This search looked for the strain along [0001] under uniaxial stress that brought the volume per atom of Ga4As3P (R3m) to 22.768 Å³, with a tolerance of 0.030 Å³, using PBE in VASP. Calculations could be carried out only at -4.5, -3, -1.5 and 0 %.

The search began at 0 %, which gave 22.988 Å³. The run left the value too high. As stretching a crystal usually gives it more volume, the setting was moved to -1.5 %, and the result was 22.765 Å³. The tolerance was met at this point, and the search ended. Interpolated between the runs, the setting for exactly 22.768 Å³ was about -1.48 %.